Search for the biaxial strain in the (0001) plane that gives WMo3N4 (P-3m1) a target mean nearest-neighbour distance

Sought: the biaxial strain in the (0001) plane at which the mean nearest-neighbour distance of WMo3N4 (P-3m1) reaches 2.171 Å, within 0.001 Å. This is answered by calculations with PBEsol in SIESTA. Runs can be performed at the following settings only: -2, -1, 0, +1 and +2 %.

The search begins at 0 %, which gives 2.156 Å.
So far the result is too low. It is known that stretching a crystal usually moves its atoms apart. The next setting was therefore +1 %, which gave 2.163 Å.
A straight line through the two latest results meets the target at about +2.1 %. The setting +2 % is taken as nearest and gives 2.171 Å.
This result lies within the tolerance, so no further runs are needed. Total: three runs.